Among 12 crystals of space group P-31m, I wanted to find one with a Debye temperature of 753.38 K, allowing 10.00 K. Rather than calculating all of them, I computed the Debye temperature with PBEsol in the unnamed code for one candidate after another. For each candidate I already have the volume per atom from previous calculations, which the following table lists.

| candidate | volume per atom (Å³) |
|---|---|
| Ti2N | 11.9 |
| Ag2Pd7 | 15.0 |
| CaIr2O6 | 12.7 |
| Ti6NO2 | 11.8 |
| W2C | 12.3 |
| CaRu2O6 | 12.4 |
| Mn2ZnO6 | 9.5 |
| ThHf2O6 | 13.9 |
| Cr2N | 9.3 |
| Mn2FeP6C6 | 16.6 |
| ThZr2O6 | 14.1 |
| Ta2N | 13.1 |

My choice is guided by earlier results for crystals of space group P-31m, in which those with a larger volume per atom mostly show a lower Debye temperature.

The first candidate is Ti6NO2, with a Debye temperature of 654.61 K.

As the value is too low, I went on to Mn2ZnO6, whose volume per atom of 9.5 Å³ is smaller. The calculation gives 581.37 K.

The result for Mn2ZnO6 does not follow the rule of thumb and lies further from the target. The volume per atom is therefore not the only factor, and I continue. As the value is too low, I went on to Cr2N, whose volume per atom of 9.3 Å³ is smaller. The calculation gives 747.34 K.

That matches the target of 753.38 K, and the search among the crystals is complete.